Minimum direct gap of MgZnO2 (R-3m) as a function of strain along [0001] under uniaxial stress, and where it meets the target

The question here is at which strain along [0001] under uniaxial stress the minimum direct gap of MgZnO2 (R-3m) reaches 3.24 eV, within 0.01 eV. I answered it with r2SCAN calculations in VASP 6.6.1. These values were computed on structures that had already been relaxed with PBE. Keep in mind that we can run it at -1.2, 0, +1.2 and +2.4 %, and at no other setting.

At +1.2 %, the first calculation gave 3.33 eV. This is above the target, but a single run doesn't show which way to move. A second run at 0 % gave 3.42 eV. A straight line through the last two runs reaches the target at about +2.4 %. The nearest setting available is +2.4 %, which gave 3.24 eV. That meets the target within the tolerance, so there was no need to go further. In all, the search used three runs.